One at a time, 16 films that contain aluminium are calculated with PBEsol in VASP 6.6.1 until one gives a band gap of 3.827 eV within 0.070 eV. Earlier calculations give the mean nearest-neighbour distance of each candidate, as listed below.

| candidate | crystal structure | film | mean nearest-neighbour distance (Å) |
|---|---|---|---|
| AlCo3Ru2(100) | – | 9 Å, Al at the surface | 2.44 |
| Al2GaAs2P(11-20) | P3m1 | 4.0 Å | 2.35 |
| AlGaIn4N6(010) | Cm | 5.1 Å | 1.98 |
| Al9Pt2(001) | P2_1/c | 13.2 Å | 2.52 |
| Al5Ni(001) | P2/m | 19.7 Å | 2.59 |
| Ta3Al2Co(110) | – | 12 Å, Co at the surface | 2.63 |
| Al2Si2O7(001) | C2/c | 4.4 Å | 1.63 |
| Sc3AlN4(100) | I4/mmm | 8.8 Å | 2.10 |
| AlGa4As4P(100) | I-4m2 | 4.0 Å | 2.37 |
| Al2InAs3(100) | I-4m2 | 4.1 Å | 2.44 |
| Al4GaSb4P(11-20) | R3m | 4.3 Å | 2.52 |
| Ti2AlGa(110) | Pmmm | 4.6 Å | 2.71 |
| Hf3TiAl4(110) | – | 12 Å, Ti at the surface | 2.71 |
| Al2Ga3AsP4(010) | Cm | 3.9 Å | 2.30 |
| NbAlRu2(110) | P4/mmm | 8.7 Å | 2.58 |
| GaAlP2(11-20) | – | 8 Å, P at the surface | 2.33 |

For films that contain aluminium, earlier results show that a larger mean nearest-neighbour distance mostly goes with a smaller band gap. This trend guides the choice of the next candidate.

The first candidate, GaAlP2(11-20), gives a band gap of 1.210 eV.

A smaller mean nearest-neighbour distance is needed, and Al2Si2O7(001) (1.63 Å) is calculated next, returning 3.812 eV.

Since this agrees with the target of 3.827 eV, the search ends with this crystal.